The goal is the share of Li replaced by Na that brings the volume per atom of Li2Se (antifluorite) to 25.453 Å³, within 0.400 Å³. We calculate with r2SCAN+D3(BJ) in the unnamed code. Runs exist only at the following settings: 0, 37.5, 50, 87.5 and 100 %.

We start at 87.5 % and obtain 24.369 Å³.

Since the value is too low and one run gives no direction, the next run goes to 100 %. It returns 25.285 Å³. That matches the target of 25.453 Å³ within the tolerance, and the search ends after two runs.